The question here is at which pressure the volume per atom of BaTe (rock salt) reaches 39.699 Å³, within 0.100 Å³. Calculations with PBEsol in GPAW 26.7.0 are used to answer it. Only the settings 0, 0.5, 1 and 2 GPa were available for the runs.

First, 0 GPa is tried, giving 42.026 Å³. It is known that pressure lowers the volume per atom. With the present value too high, the next run therefore uses 1 GPa, which yields 40.816 Å³.

From a straight line through the last two points, about 1.92 GPa should reach the target. Running at the nearest setting, 2 GPa, gives 39.767 Å³. Since this result is close enough to the target of 39.699 Å³, the search ends.